Screening crystals that contain cadmium for a given effective hole mass

Which of 12 crystals that contain cadmium has an effective hole mass of 0.248 mₑ, within 0.030 mₑ? We calculate the effective hole mass for one candidate at a time with rSCAN in VASP. The geometries were taken from an earlier relaxation carried out with r2SCAN. The table below summarizes what earlier calculations give for the band gap of each candidate.

| candidate | structure | band gap (eV) |
|---|---|---|
| ZnBeCd3Te4Se | C222 | 1.360 |
| Cd4Hg2Te4SeS | C2 | 0.425 |
| In2CdSe2S2 | C2 | 1.623 |
| In2CdSeS3 | P1 | 1.775 |
| CdPb2Te3 | P-3m1 | 0.329 |
| ZnCd5SeS5 | P31m | 1.540 |
| La2CdNiO6 | R-3 | 1.484 |
| CaZn6CdS8 | P-42m | 2.438 |
| MgCd5SeS5 | P31m | 1.801 |
| In2CdSe4 | I-4 | 1.410 |
| CaBe6CdS8 | P-42m | 3.398 |
| Mg3Zn2Cd3Se8 | Pm | 1.749 |

Among crystals that contain cadmium, earlier results indicate that the band gap and the effective hole mass tend to rise together. This is used to guide the choice.

Starting with In2CdSe4, the calculation gives 0.337 mₑ. Too high, so a smaller band gap is called for. The next choice is ZnBeCd3Te4Se, at 1.360 eV, and it yields 0.254 mₑ. That makes it the crystal the search was after, and it ends after two runs.